# Screening of crystals of space group Fd-3m by Debye temperature

Which of 13 crystals of space group Fd-3m has a Debye temperature of 451.9 K, within 10.0 K? The Debye temperature is calculated with PBE in the unnamed code, one candidate at a time.

The table below lists the volume per atom of each candidate from earlier calculations.

```
candidate  volume per atom (Å³)
ScInN2                    12.26
LiReO4                    14.29
Co                        11.51
TiNbN2                    10.19
SnS2                      24.47
In3O4                     14.77
Pd                        16.24
Ni                        11.48
AgNbO3                    14.54
AgSbO3                    14.18
SnSe2                     28.18
Hf3N4                     13.41
Rh                        15.10
```

The choice is guided by earlier results for crystals of space group Fd-3m, in which a larger volume per atom mostly coincides with a lower Debye temperature.

A first calculation for Rh gives 353.7 K. This is too low, so a crystal with a smaller volume per atom is next: Co, with a volume per atom of 11.51 Å³. It gives 456.7 K. The crystal matches the target value 451.9 K within the tolerance, which ends the search.